Search among crystals of three elements for a wanted maximum zone-centre phonon frequency without LO shift

Target maximum zone-centre phonon frequency without LO shift 470 cm⁻¹, tolerance 30 cm⁻¹, among 14 crystals of three elements. Calculations one candidate at a time, PET-MAD-S 1.6 in UPET.

Mean nearest-neighbour distance of each candidate, from earlier calculations:

| candidate | structure | mean nearest-neighbour distance (Å) |
|---|---|---|
| Na2Li3F5 | I4/mmm | 1.999 |
| HgPbTe2 | P4/mmm | 3.162 |
| Zr3Si3N8 | R-3m | 1.893 |
| Zr2SiGe | Pmn2_1 | 2.634 |
| VSiC2 | P6_3mc | 1.907 |
| Zr4W3N7 | C2/m | 2.159 |
| Na3ICl2 | P-3m1 | 2.900 |
| Ga5InSb6 | P3m1 | 2.668 |
| CuAg5Bi2 | Pm | 2.844 |
| ZnSiP2 | I-42d | 2.284 |
| SrHgTe2 | R-3m | 3.169 |
| Ta2NbN3 | P-6m2 | 2.216 |
| CaHgCl3 | R3c | 2.777 |
| HgPtAs2 | R3m | 2.450 |

Guide for the search: in crystals of three elements, earlier results pair a larger mean nearest-neighbour distance mostly with a lower maximum zone-centre phonon frequency without LO shift.

Run 1: Na2Li3F5. Result 595 cm⁻¹.

Since the value is above the target, Ta2NbN3 follows, with its larger mean nearest-neighbour distance of 2.216 Å. It gives 727 cm⁻¹.

The result for Ta2NbN3 moved away from the target, against the rule of thumb. The mean nearest-neighbour distance is not all that counts. A larger mean nearest-neighbour distance should lower the result. Candidate Ga5InSb6 (2.668 Å) gives 221 cm⁻¹.

A linear estimate through the last two points gives a mean nearest-neighbour distance of about 2.446 Å. Candidate HgPtAs2 (2.450 Å) is nearest and gives 217 cm⁻¹.

HgPtAs2 does not follow the rule of thumb: its result is further from the target. Other factors besides the mean nearest-neighbour distance play a part. Being below the target, this result points to a crystal with a smaller mean nearest-neighbour distance. ZnSiP2, whose mean nearest-neighbour distance is 2.284 Å, gives 467 cm⁻¹.

This crystal meets the target within tolerance, found after five runs. End of search.